At which biaxial strain in the (001) plane does the volume per atom of B2PN (P-4m2) reach 8.953 Å³? A deviation of 0.020 Å³ is allowed. The runs use LAK in VASP. The settings at which a calculation may be performed are restricted to 0, +0.8, +1.6 and +2.4 %.

At 0 %, the first run yields 8.853 Å³. So far the result was too low. It is known that stretching a crystal usually gives it more volume. That pointed to +0.8 % as the next setting. The run gave 8.967 Å³.

The target is met within the tolerance. That ends the search after two runs. Exactly 8.953 Å³ lies at about +0.702 %. This follows from interpolating between the runs.